Among 14 crystals of space group R-3m, one is sought whose minimum direct gap equals 3.3 eV, to within 0.1 eV. Candidates are calculated one after another with LAK, using VASP 6.6.1. Prior to these calculations, the structures were relaxed with r2SCAN.

The candidates and their known values of the mean atomic mass are presented in the following table.

```
candidate	mean atomic mass (u)
Ga4InN5	46
TiSn3Se8	86
TiSn3S8	55
MgCdS2	50
Y3InN4	55
SiGe	50
SnPb4Se3S2	125
NaBiTe2	122
Sr2HgB2O6	45
MgCdO2	42
MgCdSe2	74
Pb2SeS	131
KYS2	48
Sc3AlCd2O8	37
```

Among crystals of space group R-3m, previous calculations indicate that a higher mean atomic mass generally accompanies a smaller minimum direct gap. The search is directed accordingly.

For Ga4InN5, the first candidate, the minimum direct gap is found to be 1.9 eV.

Since the value falls short of the target, the search turns to a crystal with a lower mean atomic mass, namely Sc3AlCd2O8 (37 u). The result is 3.2 eV.

This crystal thus satisfies the condition of the search, which ends here.